At which thickness of a film with (001) faces does the mean nearest-neighbour distance of YSb (rock salt) come to 3.0474 Å, within 0.0010 Å? I answered this with calculations using r2SCAN+rVV10 in VASP. Only 9.2, 12.2, 15.3 and 18.4 Å can be used as settings.

At 18.4 Å, the first calculation yields 3.0666 Å. First run: an extreme setting, and the value is too high. There is nothing further out in that direction, so the search moves the other way. 12.2 Å gives 3.0560 Å.

The change was in the right direction but too small. Going further, to 9.2 Å, gives 3.0469 Å. That is close enough to the target of 3.0474 Å, and no further runs were needed.